**Finding the pressure that gives SnGeSiC (Pmm2) a chosen density**

The question here is at which pressure the density of SnGeSiC (Pmm2) reaches 5.91 g/cm³, within 0.04 g/cm³. I answered it with PBEsol calculations in VASP 6.6.1. The set of possible settings is 0, 5, 10 and 15 GPa, and no others can be run.

The first calculation is at 0 GPa. The result is 5.36 g/cm³. So far the result is too low. Since pressure raises the density, the next setting should be 10 GPa. The run with 10 GPa gives 5.88 g/cm³. This result is within the tolerance of the target. The search ends here.